Here is how I found the pressure at which HfTi2Pb3O9 (Cmmm) has a lattice parameter c of 4.0079 Å, to within 0.0030 Å. All runs were done with r2SCAN in VASP. I should add that I can only run the calculations at 0, 2, 4, 6 and 8 GPa and at nothing in between.

The first run, at 0 GPa, gave 4.0196 Å. The value so far was too high, and since pressure usually shortens the lattice parameters, the next setting had to lie on the side that corrects this. I chose 2 GPa, which gave 4.0060 Å. Since this lies within the tolerance, the search was complete after two runs. Interpolating between the runs, exactly 4.0079 Å would be reached at about 1.72 GPa.